The question is at which pressure the volume per atom of BaVZnO4 (I4mm) reaches 12.821 Å³, within 0.060 Å³. Calculations with LDA in VASP 6.6.1 answer it. Runs are available only at the following settings: 0, 2.5, 5 and 10 GPa.

Run one is at 10 GPa. It gives 12.308 Å³.

The result up to now is too low. The relevant fact is that pressure lowers the volume per atom. This points toward 5 GPa. At 5 GPa the value is 12.809 Å³.

This is close enough to the target. No further runs are needed.